Out of 10 crystals that contain germanium, we look for one with a band gap of 2.01 eV, within 0.08 eV, and compute the band gap one candidate at a time with PBEsol+D3(BJ) in SIESTA. Before these calculations, we relax the crystal structures with a different method, PBEsol. We already know the mean atomic mass of every candidate, so we list it here:

| candidate | mean atomic mass (u) |
|---|---|
| ZnGeN2 (R3m) | 42 |
| Ge3N4 (P6_3/m) | 39 |
| Na3AlGeSe (Ima2) | 41 |
| Zn2GeSnO6 (R3) | 42 |
| GeSnO4 (I4_1md) | 43 |
| In2Ge2O7 (C2/m) | 44 |
| GeSn3O8 (Immm) | 46 |
| In2SiGeO7 (Cm) | 40 |
| GeO2 (C2/c) | 35 |
| Ag2GeS3 (Cmc2_1) | 64 |

If we look at earlier results for crystals that contain germanium, a higher mean atomic mass mostly comes with a smaller band gap. We choose the next candidate with that in mind.

First up is Ag2GeS3. It comes out at 0.56 eV. Too low. We move to a lower mean atomic mass and take In2Ge2O7, whose mean atomic mass is 44 u. It gives 1.88 eV. The result is below the target, so we go for a lower mean atomic mass. With ZnGeN2, at 42 u, we get 0.00 eV. The result for ZnGeN2 moves away from the target, against the rule of thumb, so mean atomic mass is not all that matters. We keep searching. Since we're below the target, we try GeO2, with its lower mean atomic mass of 35 u. It gives 3.49 eV. A straight line through the last two results aims at a mean atomic mass near 38 u. So we run Ge3N4, whose mean atomic mass of 39 u is the closest left, and get 1.96 eV. This crystal meets 2.01 eV, and we need to look no further.